This section determines, by LDA calculations in CP2K, the pressure that brings the density of SiGeSn2 (P-4m2) to 5.736 g/cm³ within 0.020 g/cm³. Calculations are available only at the following settings: 0, 1.5, 3, 4.5 and 6 GPa.

A first calculation at 0 GPa returns 5.293 g/cm³. The current result is too low, and pressure raises the density. The search therefore moves to 3 GPa. Result: 5.532 g/cm³.

A straight line through the two most recent runs puts the target at roughly 5.6 GPa. The next run uses 6 GPa, the closest possible setting, and yields 5.740 g/cm³. The result lies within the tolerance, so the search ends here.